We calculate the work function of 15 films that contain arsenic one after the other with PBEsol in SIESTA 5.4.2, until a value lies within 0.050 eV of 4.817 eV.

The candidates and their mean nearest-neighbour distances, as obtained in earlier calculations, are as follows.

```
candidate        crystal structure                    film  mean nearest-neighbour distance (Å)
MnNiAs2(11-20)                   –  7 Å, Mn at the surface                                2.398
Al2BiAs(11-20)                 R3m                   6.4 Å                                2.548
BaMn2AsP(101)                    –  7 Å, As at the surface                                2.462
SrRu2As2(100)               I4/mmm                   8.3 Å                                2.569
NiAs(11-20)                      –  7 Å, Ni at the surface                                2.337
BaRh2As2(101)               I4/mmm                   7.7 Å                                2.581
In2BAsP2(100)                I-4m2                   7.6 Å                                2.298
NiAs2(001)                    Pnnm                   5.4 Å                                2.272
BaNi2As2(001)                 C2/m                  11.7 Å                                2.491
Li4NiPdAs4(100)               C2/m                   6.3 Å                                2.529
HfGaNi2As(100)                I4mm                   3.8 Å                                2.314
CaCo2SiAs(101)                   –  7 Å, Si at the surface                                2.326
CuAsS(001)                    Pnma                   5.5 Å                                2.179
KFe2As2(101)                I4/mmm                   3.6 Å                                2.523
CaCo2As2(101)                    –  7 Å, As at the surface                                2.385
```

Within films that contain arsenic, earlier results link a larger mean nearest-neighbour distance to a smaller work function in most cases. Candidates are chosen with this in mind.

For BaNi2As2(001), the first candidate, the work function comes out at 4.162 eV. That is too low, so a crystal with a smaller mean nearest-neighbour distance comes next: CaCo2SiAs(101), with a mean nearest-neighbour distance of 2.326 Å. It gives 4.442 eV. The result falls short of the target. Moving to a smaller mean nearest-neighbour distance, we take NiAs2(001) (2.272 Å), which gives 4.781 eV. This value matches the target of 4.817 eV within the tolerance, so the search ends with this crystal.